Question: at which pressure does the phonon-limited resistivity at 300 K of TiN (rock salt) reach 13.86 μΩ cm, within 0.05 μΩ cm? We answer this with PBEsol calculations in the unnamed code. Runs can be done at 1.5, 3, 4.5 and 6 GPa and nowhere else. Any answer has to come from one of these settings.

At 4.5 GPa, the first calculation gives 13.21 μΩ cm.

The result lies below the target. A second run at 3 GPa should show the direction. It gives 13.54 μΩ cm.

A straight line through the last two runs reaches the target at about 1.5 GPa. The nearest available setting is 1.5 GPa, which gives 13.87 μΩ cm.

The result falls within the tolerance. The search is done, with three runs in total.